The task is to find the biaxial strain in the (001) plane at which Si4Ge3Sn (Pm) has a volume per atom of 22.713 Å³, allowing a deviation of 0.070 Å³. To do so, we perform calculations with PBEsol in VASP. The available settings are limited to -2, -1, 0, +1 and +2 %, and the answer must be sought among these.

Our starting point is +2 %, which gives 23.197 Å³.

The value so far is too high. We know that stretching a crystal usually gives it more volume, so the next setting to try is +1 %. It gives 22.851 Å³.

The direction was correct, but the target has not yet been reached. Continuing to 0 %, we obtain 22.514 Å³.

This search finds no suitable setting. The target of 22.713 Å³ lies between the results of the neighbouring settings 0 % and +1 %, and both are outside the tolerance. The result of +1 %, 22.851 Å³, is the closer one. If we draw a straight line between the two results, it reaches the target at about +0.6 %.

All of the calculations described above are gathered below, listed in the order in which they were made.

| strain (%) | volume per atom (Å³) |
|---|---|
| 2 | 23.197 |
| 1 | 22.851 |
| 0 | 22.514 |